Among 11 crystals that contain iodine, we look for a minimum direct gap of 2.329 eV within 0.070 eV. Candidates are run one after another with PBE+D3(BJ) in Quantum ESPRESSO. For each candidate, the formation energy from earlier calculations is as follows.

```
candidate    structure  formation energy (eV/atom)
ZnCd2I6          P-3m1                       -0.82
Mg2SbI             R3m                       -0.50
SrCdAsI           Pmm2                       -0.75
BiI3             P-31m                       -0.79
CaCdI4            P2/m                       -1.40
Sb4TeSeS2I4         Pm                       -0.47
SrPbAsI           Pmm2                       -0.70
HgIF             P-4m2                       -0.96
Sb2Te2ICl         P3m1                       -0.45
CdPbI4            P2/m                       -0.90
LiIO4           I4_1/a                       -0.72
```

Earlier results for crystals that contain iodine show that those with a higher formation energy mostly have a smaller minimum direct gap. This guides the choice of candidates. For ZnCd2I6, the first candidate, the result is 1.946 eV. Since the result falls short, the next pick has a lower formation energy: HgIF at -0.96 eV/atom, yielding 0.602 eV. This run on HgIF went the wrong way, showing that formation energy is not the only factor. We continue the search. With the result too low, we turn to CaCdI4, which has a lower formation energy (-1.40 eV/atom). Result: 2.359 eV. With this result, the crystal that was looked for is found after three runs.